To find the strain along [110] under uniaxial stress that gives VO2 (rutile) a volume per atom of 10.15 Å³ (within 0.01 Å³), I ran VASP with BEEF-vdW at several settings. We can only run it at -1, 0, +1 and +2 %.

The first run, at 0 %, gave 10.08 Å³. We are too low at this point. It is known that stretching a crystal usually gives it more volume. That points to +1 %, which gives 10.15 Å³. This lies within the tolerance of the target. The search took two runs.